Screening crystals of four elements for a chosen formation energy

Among 11 crystals of four elements, we look for a formation energy of -2.5794 eV/atom within 0.1000 eV/atom. Candidates are run one after another, with PW91 in SIESTA 5.4.2.

Here is the mean nearest-neighbour distance of each candidate, taken from earlier calculations.

```
candidate,mean nearest-neighbour distance (Å)
ZrHfTi4N6 (C2/m),2.15
FeCoNiPt (Pmmm),2.59
Mg2HgSeS2 (Imm2),2.53
LiScNb2O6 (P4/mmm),2.14
AlAgPt3O8 (R3m),2.03
Sr3ZrSn2O9 (Cmmm),2.23
La12Mg2InPb (P1),3.44
Sc2TiBiO6 (R32),2.01
Li4H3IO3 (P2_1/m),1.50
Zr2HfTiSi8 (Amm2),2.56
Sr2TaAlO6 (P4/mmm),2.11
```

We use a trend from earlier results for crystals of four elements: where the mean nearest-neighbour distance is larger, the formation energy is mostly higher. First candidate: Sc2TiBiO6, with -2.7176 eV/atom. Too low. Next is Sr2TaAlO6, whose mean nearest-neighbour distance is larger, at 2.11 Å. The result is -3.1696 eV/atom. Against the rule of thumb, Sr2TaAlO6 moves away from the target. The mean nearest-neighbour distance is not all that matters. Since the result is too low, the next candidate has a larger mean nearest-neighbour distance: Sr3ZrSn2O9, at 2.23 Å, giving -2.5998 eV/atom. That matches -2.5794 eV/atom. The search ends after three runs.